### Finding a given maximum zone-centre phonon frequency without LO shift among crystals that contain tellurium

Which of 12 crystals that contain tellurium comes to a maximum zone-centre phonon frequency without LO shift of 172 cm⁻¹, give or take 8 cm⁻¹? To find out, PBEsol calculations in VASP are run for one candidate at a time. The following table lists the candidates with the mean atomic mass of each, taken as known.

```
candidate	structure	mean atomic mass (u)
Zn3HgTe2Se2	Pmm2	101
NaScTe2	I4/mcm	81
AlAgTe2	Amm2	98
TeSe3	P4/mmm	91
MgCd5Te4Se2	P3m1	105
AsTe	rock salt	101
HfTe2	Fd-3m	145
LuTe	rock salt	151
Pb6TeSe2S3	C2/m	135
Hg3TeS2	I-4m2	132
Mg2Zn2Te3S	Cm	74
YCuTeO	Pmm2	74
```

For crystals that contain tellurium, earlier calculations indicate that where the mean atomic mass is higher, the maximum zone-centre phonon frequency without LO shift is mostly lower. This trend steers the search.

1. The crystal AlAgTe2 comes first, and its maximum zone-centre phonon frequency without LO shift turns out to be 338 cm⁻¹.
2. That is too high, so a crystal with a higher mean atomic mass is chosen next: HfTe2, whose mean atomic mass is 145 u. It gives 171 cm⁻¹.

This meets the target of 172 cm⁻¹ within the tolerance, so this crystal is the match, after two runs.